Finding a target volume per atom for Os (hcp) by varying the pressure

Our question is simple to state: what pressure brings the volume per atom of Os (hcp) to 13.77 Å³, to within 0.01 Å³? Calculations with r2SCAN in GPAW will tell us. Runs are available at 0, 2.5, 5 and 7.5 GPa and at no other settings.

The first run, at 2.5 GPa, gives 13.85 Å³. Our current value is too high. Because pressure lowers the volume per atom, the next run uses 5 GPa, and the result is 13.77 Å³. This lies within the tolerance, so we are done.